## Si2Ge2SnC (Cm): finding the biaxial strain in the (001) plane that gives the wanted density

Our target is a density of 4.80 g/cm³ for Si2Ge2SnC (Cm), within 0.01 g/cm³. We vary the biaxial strain in the (001) plane and calculate each setting with PBE in CP2K. We restrict the search to -1.2, 0, +1.2 and +2.4 %, since the setup allows runs at these settings only.

We start at +1.2 % and get 4.65 g/cm³.

The current value is too low, and stretching a crystal usually lowers its density. The next run therefore uses −1.2 % and returns 4.80 g/cm³. That meets the tolerance, and the search for 4.80 g/cm³ ends here.